The maximum atomic spin moment of TaNbCo4 (R-3m) as a function of biaxial strain in the (0001) plane

The aim is the biaxial strain in the (0001) plane that brings the maximum atomic spin moment of TaNbCo4 (R-3m) to 0.77 μB within 0.03 μB. The calculations use PBEsol in VASP. Calculations are available only at 0, +1.5, +3 and +4.5 %.

Starting at 0 %, we obtain 0.19 μB. Because the first run, at the end of the range, produced a value below the target, the search continued on the only side left. The run at +1.5 % gave 0.32 μB.

We continue in the same direction to +3 %, since the previous step did not go far enough. This gives 0.54 μB. A straight line through the two most recent points meets the target near +4.6 %. The run at +4.5 %, the nearest possible setting, yields 0.79 μB. The target of 0.77 μB is thus met within the tolerance, and the search stops here.